**Finding the shear strain between [0001] and [1-100] that gives Ba3ZrTi2O9 (P-3m1) the wanted mean nearest-neighbour distance**

At which shear strain between [0001] and [1-100] does Ba3ZrTi2O9 (P-3m1) have a mean nearest-neighbour distance of 2.1462 Å? We accept a deviation of 0.0007 Å. The calculations use PET-MAD-S 1.6+D3(BJ) in UPET. You can run the calculation at 0, +1.5, +3 and +4.5 %, but at no other setting.

The search starts at 0 %, with a result of 2.1608 Å.

The first setting was at the edge of the range. Its result is too high. The remaining settings all lie on one side of it. Next comes +3 %, which gives 2.1509 Å.

From the last two runs, a straight line points to about +4.4 %. We use +4.5 %, the nearest available setting. The result is 2.1461 Å.

This is within the tolerance, so the search ends.